**The minimum direct gap of AlGaInP3 (P3m1) and the biaxial strain in the (0001) plane that delivers it**

The question is simple: for which biaxial strain in the (0001) plane does the minimum direct gap of AlGaInP3 (P3m1) come to 1.12 eV, within a margin of 0.01 eV? Calculations with PBEsol in Quantum ESPRESSO 7.5 supply the answer. Only certain settings are open to the calculations here, namely -2, -1, 0, +1 and +2 %.

The opening run is made at 0 % and returns 1.08 eV. Too low, then. Since one result says nothing about the direction of change, a further run follows at -2 %, producing 1.18 eV.

If the last two results are joined by a straight line, the target lies at about -0.8 %. The nearest setting available, -1 %, gives 1.14 eV. Neither -1 % nor 0 % will do, although the target of 1.12 eV sits between their results. These are neighbouring settings, so nothing in between is available. The best that can be offered is -1 %, at 1.14 eV, while a linear estimate places the ideal setting near -0.7 %.